The target is a band gap of 2.15 eV for LiO (P6_3/mmc), with a tolerance of 0.01 eV. We vary the biaxial strain in the (11-20) plane and calculate each setting with PBEsol in VASP. For this question the available settings are -1, 0, +1 and +2 %. Intermediate values cannot be run.

The search begins at 0 %, with a result of 2.11 eV. Since the result is too low and the direction is not yet known, a second run follows at +1 %, giving 2.05 eV.

A linear estimate from the last two runs puts the target near -0.7 %. We run at -1 %, the closest setting available, and get 2.15 eV. This is within the tolerance, so the search ends here.